Among 13 crystals of space group Cmcm, one with a density of 8.9 g/cm³, within 0.2 g/cm³, was sought by calculating candidates in sequence with MACE 0.3.16 and MACE-MPA-0. Below, each candidate is listed with its mean atomic mass, which is already known.

| candidate | mean atomic mass (u) |
|---|---|
| VCdO3 | 42 |
| NaNbO3 | 33 |
| Y2HfO5 | 55 |
| K2AuBi | 121 |
| Au2GeP2 | 106 |
| SrZrO3 | 45 |
| MgSO4 | 20 |
| TaSi2 | 79 |
| K2AgBi | 99 |
| BaSi | 83 |
| CoNi2B3 | 35 |
| Li4ZrO4 | 20 |
| MgCrO4 | 23 |

For crystals of space group Cmcm, earlier results indicate that the density is mostly higher where the mean atomic mass is higher. I chose the candidates accordingly.

I began with Li4ZrO4, which gave 3.0 g/cm³.

The value was too low. Au2GeP2 has a higher mean atomic mass (106 u) and gave 8.7 g/cm³.

Its value matches the target of 8.9 g/cm³ within the tolerance, so this is the crystal I was looking for.